Target: a transverse strain of -0.44 % for MgZnO2 (R-3m), within 0.04 %. Calculations with PBE in SIESTA search over strain along [1-100] under uniaxial stress. Only the settings -2, -1, +1 and +2 % are available for runs.

The search starts at -2 % and gets 0.47 %. The value so far is too high. Since a crystal that is stretched in one direction usually shrinks across it, the next run uses +1 %, which gives -0.23 %.

A linear estimate from the last two runs puts the target near +1.9 %. The closest setting, +2 %, yields -0.43 %. That meets the target of -0.44 % within tolerance. The search stops here, after three runs.